We look for the strain along [001] under uniaxial stress that brings the uniaxial stress of BaSrTi2O6 (P4/mmm) to -3.899 GPa, to within 0.400 GPa, calculating with PBE in VASP. Calculations were possible only at -1.5, -0.75, +0.75 and +1.5 %.

Our first run is at -0.75 %, and it comes out at -1.911 GPa.
The value so far is too high. Since more stretching needs more tensile stress, the next setting should lie on the side that corrects this, so we try -1.5 %, which gives -3.972 GPa.
The result is within the tolerance, so the search is complete after two runs in total.